### Finding the strain along [010] under uniaxial stress at which Cu2AgSn (Pm) reaches a given mean nearest-neighbour distance

At which strain along [010] under uniaxial stress does the mean nearest-neighbour distance of Cu2AgSn (Pm) come to 2.6331 Å, within 0.0006 Å? This is found out here by a series of calculations with LDA, carried out in VASP. Calculations can be run only at the following settings: -1.6, -0.8, 0, +0.8 and +1.6 %.

At 0 %, the first run gives 2.6300 Å.

A value that is too low has been obtained. As stretching a crystal usually moves its atoms apart, the next run is made at +0.8 %. This run yields 2.6329 Å. The difference from the target, 2.6331 Å, is now within the tolerance, so the search can be ended.